The task is to find the biaxial strain in the (001) plane at which Te (Pm-3m) has a density of 6.647 g/cm³, give or take 0.020 g/cm³. We use LDA in VASP and try one setting after another. Only -2, -1, 0, +1 and +2 % are available as settings for the runs, and any answer must be chosen from among them.

To get started, we calculate at 0 % and obtain 6.844 g/cm³.

With a value that is too high, we can use what physics tells us to pick the next setting. In this case stretching a crystal usually lowers its density, which points toward +2 %, and that setting gives 6.645 g/cm³.

That result is close enough to the target, 6.647 g/cm³, and the search ends after two runs.

Between the runs, the value would pass through exactly 6.647 g/cm³ at about +1.98 %, according to interpolation.